# GeSb2Te4 (I-4m2): pressure required for a given volume per atom

The question was at which pressure the volume per atom of GeSb2Te4 (I-4m2) would be 31.98 Å³, with a tolerance of 0.07 Å³. It was answered by runs with PBE in VASP 6.6.1. Only the settings 0, 0.5, 1 and 2 GPa were open to calculation.

The search began at 0 GPa, where the calculation gave 32.39 Å³. The result up to this point was too high. Because pressure lowers the volume per atom, the setting was changed to 0.5 GPa. This gave 32.00 Å³. With this value inside the tolerance, the search was complete after two runs.